# Search for the biaxial strain in the (0001) plane that sets the band gap of MgZn3S4 (P3m1)

The aim is to find the biaxial strain in the (0001) plane at which MgZn3S4 (P3m1) has a band gap of 2.904 eV, within 0.006 eV. The band gap is calculated with r2SCAN+D3(BJ) in the unnamed plane-wave code. Calculations are available only at -1.5, -0.75, 0, +0.75 and +1.5 %.

At 0 %, the first run yields 2.931 eV.

Being above the target, this result alone does not show which way to move. A run at −0.75 % gives 2.953 eV.

The last two runs, joined by a straight line, point to about +0.92 %. At +0.75 %, the nearest available setting, the result is 2.902 eV.

With 2.902 eV at +0.75 %, the target of 2.904 eV is met after three runs.